## Locating a specified band gap among crystals that contain gallium

One candidate at a time, PBE calculations in GPAW give the band gap of 12 crystals that contain gallium, until one reaches 1.50 eV within 0.20 eV. These calculations start from structures relaxed with another method, PBEsol. For all candidates, the mean atomic mass is known beforehand:

| candidate | structure | mean atomic mass (u) |
|---|---|---|
| Al3GaO6 | R32 | 24.7 |
| GaInCu2Se4 | I-4 | 78.4 |
| AlGaInN3 | Cm | 42.3 |
| GaAl3As4 | Cc | 56.3 |
| LiGa3Hg3Bi | P4mm | 128.4 |
| GaAuS3 | Cc | 72.6 |
| YMgGaSnN4 | Pm | 44.7 |
| LuAl2GaO6 | Cm | 39.5 |
| Sc2AlGaO6 | R3 | 28.3 |
| AlGa2SbAs2 | C2 | 73.0 |
| Ga2PBr | P4/mmm | 62.6 |
| Ga7SbAs2P4 | Cm | 63.1 |

Earlier results for crystals that contain gallium show that those with a higher mean atomic mass mostly have a smaller band gap. The search uses this to choose the next candidate.

The first candidate is LuAl2GaO6, with a band gap of 3.34 eV.

Too high. The next candidate, GaAuS3, has a higher mean atomic mass of 72.6 u and gives 1.25 eV.

With the value too low, Ga7SbAs2P4 follows, with a lower mean atomic mass of 63.1 u. It yields 0.82 eV.

The result for Ga7SbAs2P4 moved away from the target, against the rule of thumb, so mean atomic mass is not all that counts. The search continues. To raise the result, the search moves to a lower mean atomic mass, choosing GaAl3As4 (56.3 u). Its result is 1.40 eV.

GaAl3As4 meets the target of 1.50 eV with 1.40 eV, after four runs.